# Search over strain along a shortest lattice vector under uniaxial stress for a target ionisation energy in CdF2 (single layer)

The aim here is to find the strain along a shortest lattice vector under uniaxial stress at which CdF2 (single layer) has an ionisation energy of 8.49 eV, within 0.01 eV. The ionisation energy was calculated with RPBE in SIESTA 5.4.2. Only the settings 0, +0.8, +1.6 and +3.2 % are accessible in these calculations.

The first run, at 0 %, gives 8.61 eV. Because the first run was made at an extreme setting and its value came out too high, the search can move in one direction only. With +0.8 %, the result is 8.58 eV.

A straight line through the last two runs reaches the target at about +3.20 %. The nearest available setting is +3.2 %, which gives 8.49 eV. This is within the tolerance, so the search is complete.

All of the runs described in this section are summarized below, in the sequence in which they were performed.

```
strain (%)  ionisation energy (eV)
0                             8.61
0.8                           8.58
3.2                           8.49
```